**Finding the biaxial strain in the (010) plane that gives Hf2TiWO8 (C2/m) a target mean nearest-neighbour distance**

To find the biaxial strain in the (010) plane at which Hf2TiWO8 (C2/m) has a mean nearest-neighbour distance of 2.0161 Å (within 0.0010 Å), I ran a series of PBE calculations in Quantum ESPRESSO 7.5. Runs are possible at -0.8, 0, +0.8 and +1.6 % and at no other settings.

At 0 %, the calculation gives 2.0189 Å.
At this point the result is too high. It is known that stretching a crystal usually moves its atoms apart, so the search moves to -0.8 %. This gives 2.0122 Å.
This concludes the search without success. The results for -0.8 % and 0 % lie on either side of the target of 2.0161 Å, and no setting exists between them, but both miss the tolerance. Closest is 0 %, which gives 2.0189 Å. Linear interpolation puts the target at approximately -0.33 %.